Using VASP 6.6.1 and PBE, we look for the share of In replaced by Sc at which the calculated volume per atom of YAl2InN4 (P3m1) equals 13.598 Å³, allowing a deviation of 0.020 Å³. Keep in mind that runs are available only at 0, 33.3, 66.7 and 100 %, so the answer has to be one of these values.

The first calculation, at 33.3 %, yields 13.702 Å³. This is too high, and from a single run we cannot tell which way to go, so we make a second run at 0 %. It gives 13.825 Å³.

If we draw a straight line through the two most recent results, it meets the target near 61 %. We therefore run at 66.7 %, the closest setting we can use, and get 13.586 Å³. This result is within the tolerance, which completes the search.